The Young's modulus of crystals of space group P6_3/mmc: a targeted search

Among 13 crystals of space group P6_3/mmc, a crystal is sought whose Young's modulus equals 473 GPa to within 9 GPa. Candidates are calculated one after the other with MACE-MPA-0 in MACE. The following table lists the mean nearest-neighbour distance of the candidates, taken from earlier calculations.

| candidate | mean nearest-neighbour distance (Å) |
|---|---|
| MgWN2 | 2.16 |
| ScInO2 | 2.16 |
| Cu3Ir | 2.60 |
| Cr2AlB | 2.17 |
| WB2 | 1.94 |
| Nb2Hg | 2.79 |
| AlInCu2O5 | 1.97 |
| YScO3 | 2.12 |
| BaAuBi | 3.14 |
| NbNi3 | 2.54 |
| La2MgPb | 3.04 |
| Cr2AlSi | 2.51 |
| Mn2W | 2.46 |

In earlier results for crystals of space group P6_3/mmc, the mean nearest-neighbour distance and the Young's modulus mostly move in opposite directions: a larger mean nearest-neighbour distance goes with a lower Young's modulus. This is used to select candidates.

The first crystal calculated is NbNi3, with the result 252 GPa. As the value falls short of the target, the next candidate is chosen with a smaller mean nearest-neighbour distance. This is WB2 (1.94 Å), which yields 474 GPa. For WB2, the value of 474 GPa falls within the tolerance, which concludes the search after two runs.